Take CaCoO3 (cubic perovskite). Which pressure gives it a lattice parameter a of 3.6796 Å, to within 0.0040 Å? We'll find out by running PBEsol in VASP. We can't pick any setting we like. We can run at 0, 4, 8 and 12 GPa, and only there.

Let's begin at 0 GPa. We get 3.7039 Å. So far the value is too high. We know that pressure usually shortens the lattice parameters. So the next setting is 4 GPa. It gives 3.6780 Å.

Close enough to 3.6796 Å. We can stop. For exactly 3.6796 Å, interpolation between the runs gives about 3.75 GPa.